Maximum gap near the Fermi level of Sr4Sb2O (I4/mmm) as a function of share of Sr replaced by Bi

The question is at which share of Sr replaced by Bi the maximum gap near the Fermi level of Sr4Sb2O (I4/mmm) comes to 0.63 eV to within 0.02 eV. It is answered by calculations with PBE in CP2K. Geometries were taken from a prior relaxation with PBEsol. The protocol allows calculations at 0, 5, 12.5 and 25 % and at no intermediate or further settings.

At 0 % the first result is 0.88 eV.
The first run used an end setting of the range and its result was too high, so only settings on one side remain. The next is 12.5 %, which gives 0.57 eV.
With the target lying between the results at 0 % and 12.5 %, a run at 5 % follows, returning 0.68 eV.
The target of 0.63 eV falls between the results for 5 % and 12.5 %, which are neighbouring settings, and no available setting lies between them. Both results miss the tolerance. The better of the two is 5 %, with 0.68 eV, and a straight-line estimate puts the target at about 8.4 %.